The question is which share of Ti replaced by Hf brings the Young's modulus of TiN (rock salt) to 529.6 GPa, within 4.0 GPa. Calculations with LDA in the unnamed plane-wave code answer it. The set of possible settings is limited to 0, 25, 50, 75 and 100 %.

The first run, at 100 %, gives 448.6 GPa.

The first setting lay at the edge of the range. The resulting value was too low. The search could only continue in one direction. It continued with 50 %. The value there is 471.7 GPa.

The last step went the right way, but not far enough. The next run goes further, to 25 %. It gives 494.9 GPa.

The last step helped but fell short. At 0 %, further along, the result is 532.2 GPa.

This meets the target of 529.6 GPa within the tolerance. The search stops after four runs.

For an exact 529.6 GPa, interpolation between runs suggests about 1.7 %.